The target is a density of 5.7 g/cm³, with a tolerance of 0.1 g/cm³, and the candidates are 9 crystals of four elements. Their density is calculated individually with r2SCAN in VASP 6.6.1. Known values of the mean atomic mass for the candidates are as follows.

```
candidate    structure  mean atomic mass (u)
Ca6SiGeO2       P4/mmm                 37.32
In5Ag4Au2Sn         Cm                126.52
ZrTi2CN2          P3m1                 37.83
SrCaTi2O6         I4mm                 31.94
LaLuSc2O6       P4/mmm                 49.98
CaCoSi2O6         C2/c                 25.12
Mg2HfGeO6           Cc                 39.57
AlInCO          P6_3mc                 42.45
MgZnCdO3            P1                 41.68
```

In earlier results for crystals of four elements, the mean atomic mass and the density mostly rise together, a higher mean atomic mass corresponding to a higher density. This trend directs the search. The first calculation, for CaCoSi2O6, yields a density of 3.8 g/cm³. Since the value is too low, the search moves to a higher mean atomic mass and takes LaLuSc2O6 (49.98 u), which yields 6.4 g/cm³. A straight line through the last two results places the target at a mean atomic mass of about 43.29 u. Of the remaining candidates, AlInCO comes nearest (42.45 u), and it gives 5.7 g/cm³. With this result the search among the crystals is complete, after three runs.